From a set of 12 crystals of space group P3m1, a crystal with a density of 6.0 g/cm³, allowing a deviation of 0.3 g/cm³, is to be found. Each candidate is calculated individually in SIESTA at the LDA level.

Known values of the mean atomic mass for the candidates are collected in the table below.

| candidate | mean atomic mass (u) |
|---|---|
| Cu2SbBr | 82 |
| MgCd2NiO4 | 46 |
| SiGe2C3 | 35 |
| GeSn8C7 | 69 |
| TiWCN | 64 |
| CoNiPd2 | 83 |
| LiAlS2 | 25 |
| ZrTaCN | 75 |
| TiMoSeS3 | 53 |
| VMoSeS3 | 54 |
| Ge2Sn3Pb3C4 | 98 |
| GaSbP2 | 63 |

Candidates are selected using a trend found in earlier results for crystals of space group P3m1: those with a higher mean atomic mass mostly have a higher density. For CoNiPd2, the first candidate, the calculated density is 11.1 g/cm³. The last result exceeds the target. A candidate with a lower mean atomic mass is therefore calculated: MgCd2NiO4 (46 u), which yields 5.9 g/cm³. For MgCd2NiO4, the calculated value of 5.9 g/cm³ is sufficiently close to the target, so no further candidates are needed.